Tuning the maximum zone-centre phonon frequency without LO shift of FeS (P4/nmm) by biaxial strain in the (001) plane

We determine the biaxial strain in the (001) plane at which the maximum zone-centre phonon frequency without LO shift of FeS (P4/nmm) reaches 412.5 cm⁻¹, within 0.7 cm⁻¹, using PBE+D3(BJ) calculations in VASP. Calculations are available only at -1, -0.5, 0, +0.5 and +1 %.

We begin at 0 %, which gives 420.4 cm⁻¹.
This is above the target, and a single run does not show which way to move, so a second run is made at -1 %. It gives 427.7 cm⁻¹.
A straight line through the last two runs reaches the target at about +1.08 %. The nearest available setting, +1 %, gives 413.0 cm⁻¹.
With this, the search for 412.5 cm⁻¹ is complete after three runs.